At which biaxial strain in the (001) plane does the strain normal to the plane of Ga2PN (P4/mmm) reach 0.6 %, within 0.1 %? This section answers the question with PBEsol calculations in the unnamed code. Calculations are available at -2.4, -1.2, +1.2 and +2.4 % and at no other settings.

As a starting point, we take -2.4 %. The result is 1.4 %. To correct a value that is too high, we use the fact that a crystal that is stretched in a plane usually gets thinner across it. This leads to -1.2 %, and the run gives 0.6 %. This is within the tolerance, so the search ends after two runs.